The question addressed is which biaxial strain in the (001) plane gives NiAg2Sn (Pm) a density of 9.629 g/cm³ to within 0.008 g/cm³. The answer comes from a series of r2SCAN calculations in the unnamed plane-wave code. The available settings are 0, +0.75, +1.5 and +2.25 %, and runs at any other setting are not possible.

The search begins at 0 %, where the calculation gives 9.683 g/cm³. It is known that stretching a crystal usually lowers its density. With the value so far too high, the workflow continues on the side this indicates and calculates +0.75 %, which yields 9.633 g/cm³. This result lies within the tolerance around the target of 9.629 g/cm³, so the search stops here after two runs.